Task: find which of 10 crystals that contain aluminium has a bulk modulus of 56.1 GPa, within 6.0 GPa. The bulk modulus is calculated for one candidate at a time with PET-OMAD-S in UPET.

The following volumes per atom come from earlier calculations on the candidates.

<table>
<tr><th>candidate</th><th>volume per atom (Å³)</th></tr>
<tr><td>Al3RhRu2 (P-3m1)</td><td>13.1</td></tr>
<tr><td>Al8Bi2SbAs5 (I-42m)</td><td>25.6</td></tr>
<tr><td>NbAlAgRu (F-43m)</td><td>15.5</td></tr>
<tr><td>Al3Sn (P6_3/mmc)</td><td>18.9</td></tr>
<tr><td>Al3GaInSb5 (Cm)</td><td>30.0</td></tr>
<tr><td>Al4GaAs2P3 (R3m)</td><td>21.4</td></tr>
<tr><td>AlGa2In5P8 (Pm)</td><td>23.4</td></tr>
<tr><td>AlInCu2Se4 (I-4)</td><td>22.7</td></tr>
<tr><td>AlP (wurtzite)</td><td>20.5</td></tr>
<tr><td>Al3Co2Ir (P-3m1)</td><td>12.1</td></tr>
</table>

Within crystals that contain aluminium, candidates with a larger volume per atom have mostly shown a lower bulk modulus in earlier results, which directs the selection.

Run 1: Al3GaInSb5, giving 48.8 GPa.

The result lies below the target, so the search moves to a smaller volume per atom. Al8Bi2SbAs5, at 25.6 Å³, gives 56.7 GPa.

This crystal is the match, found after two runs.